## A wanted density for Si3Ge4Sn3 (R3m), reached by changing the biaxial strain in the (11-20) plane

At which biaxial strain in the (11-20) plane does the density of Si3Ge4Sn3 (R3m) come to 4.57 g/cm³? The tolerance is 0.01 g/cm³. Runs are done with PET-MAD-S 1.6 in UPET 0.3.1. Calculations can be done for 0, +1, +2 and +3 % and for no other settings.

The first run is at 0 %. It gives 4.77 g/cm³.

Stretching a crystal usually lowers its density. The value so far is too high. So +1 % is tried next. It gives 4.70 g/cm³.

By a straight line through the last two results, the target lies near +2.9 %. +3 % is the closest setting available. It yields 4.57 g/cm³.

Done. +3 %, with 4.57 g/cm³. Total: three runs.